**The biaxial strain in the (001) plane that brings Zn2GaPN4 (I-4) to a chosen volume per atom**

The goal is to find the biaxial strain in the (001) plane at which the volume per atom of Zn2GaPN4 (I-4) comes to 10.692 Å³, give or take 0.010 Å³. The tool for this is r2SCAN, run in the unnamed plane-wave code. Runs were possible at a fixed set of values, namely 0, +1, +2 and +3 %.

We start at 0 %. The result is 10.595 Å³. A known effect guides the next step: stretching a crystal usually gives it more volume. The value so far is too low. So the search moves to +2 %. That run gives 10.771 Å³. Following a straight line through the last two points leads to about +1.1 %. The nearest setting on offer is +1 %, and it yields 10.686 Å³. That counts as a match for 10.692 Å³. The search stops after three runs.